Using PET-OMat-S+D3(BJ) in UPET, we look for the biaxial strain in the (001) plane at which the mean nearest-neighbour distance of NiRuSi2 (P2_1) equals 2.337 Å to within 0.002 Å. Keep in mind that calculations are available only at -3.6, -2.4, -1.2 and 0 %, so the answer has to be one of these settings.

The first run, at 0 %, gives 2.355 Å. So far the result is too high. Recall that stretching a crystal usually moves its atoms apart. Following that, we try -1.2 % next and obtain 2.351 Å. Since the last step helped but did not reach the target, we push on to -2.4 % and get 2.337 Å. This meets the target of 2.337 Å within the tolerance, so no further runs are needed.